The shear strain between [1-100] and [11-20] at which the mean nearest-neighbour distance of ZrRuSi (P-62m) reaches 2.5484 Å, within 0.0010 Å, is determined from PBEsol calculations performed with Quantum ESPRESSO. The search was confined to the discrete settings 0, +2.25, +4.5 and +6.75 %.

A value of 2.5613 Å results from the initial calculation at 0 %. The value from the first run at an extreme setting was found to be too high, which left settings on one side only. +2.25 % was taken next and gave 2.5546 Å. A straight line through the last two runs reaches the target at about +4.3 %. The nearest available setting, +4.5 %, gives 2.5481 Å. This result is within the tolerance, so the search was concluded.